**Which of the crystals of the NiAs type has the desired Young's modulus**

This section searches 10 crystals of the NiAs type for one with a Young's modulus of 125.0 GPa, to within 9.0 GPa. Candidates are calculated one at a time with PBEsol in SIESTA.

The volume per atom of each candidate, known from earlier calculations, is listed in the table below.

```
candidate  volume per atom (Å³)
PdTe                     21.337
ZrSe                     19.554
ScSe                     20.056
AlP                      16.063
YSb                      29.616
ScS                      17.431
ZrS                      17.190
ScN                      11.560
LaAs                     29.712
AlN                       8.557
```

For crystals of the NiAs type, it is known from earlier results that the volume per atom and the Young's modulus mostly move in opposite directions: those with a larger volume per atom tend to have a lower Young's modulus. This served as a guide in choosing.

As a starting point, ZrSe is calculated, giving a Young's modulus of 200.1 GPa.

Since the result lies above the target, the next candidate should have a larger volume per atom. This is PdTe, with 21.337 Å³, and its calculation gives 62.5 GPa.

A straight line through the last two results puts the target at a volume per atom of about 20.527 Å³. Of the remaining candidates, ScSe comes nearest, with 20.056 Å³, and it gives 128.4 GPa.

This value meets the target within the tolerance, so this crystal is the one being looked for.